Searching crystals of space group I4/mmm for a chosen density

Which of 15 crystals of space group I4/mmm has a density of 4.83 g/cm³, within 0.20 g/cm³? We calculate the density one candidate at a time with SevenNet-l3i5 in SevenNet. Each candidate comes with a known mean atomic mass, listed below.

```
candidate  mean atomic mass (u)
ZrPb3                       178
La2BiO2                     104
TiTa2V2C5                    57
SrPd2Ge2                     89
AlCu7                        59
Sn4PbS5                      84
VSi2                         36
Ca3Zr2O7                     35
Mg4CBr4                      48
TaSi2                        79
NaCuO                        34
Zn2CdO3                      49
ZnCd2N2                      64
Zn2Sn3S5                     65
YNi2B2C                      40
```

Earlier results for crystals of space group I4/mmm show that those with a higher mean atomic mass mostly have a higher density. We use this to guide the choice.

A first calculation for YNi2B2C yields 6.10 g/cm³.

That is too high, so we take a crystal with a lower mean atomic mass: NaCuO, with 34 u. It gives 3.66 g/cm³.

That is too low, so we take a crystal with a higher mean atomic mass: VSi2, with 36 u. It gives 4.63 g/cm³.

With this the target 4.83 g/cm³ is reached, and this crystal is our answer. The search uses three runs.